**Finding the share of Sn replaced by Ge at which SnO2 (Pbcn) reaches a chosen lattice parameter c**

The task is to find the share of Sn replaced by Ge at which SnO2 (Pbcn) has a lattice parameter c of 4.859 Å, allowing a deviation of 0.020 Å. To do so, we perform calculations with rev-vdW-DF2 in CP2K 2026.2. The available settings are limited to 0, 25, 50, 75 and 100 %, and the answer must be sought among these.

At 50 %, the calculated value is 5.076 Å. The result exceeds the target. With only one point, the right direction is unknown, so a second calculation follows at 100 %. It gives 4.854 Å. The value agrees with the target of 4.859 Å within the tolerance, which concludes the search after two runs.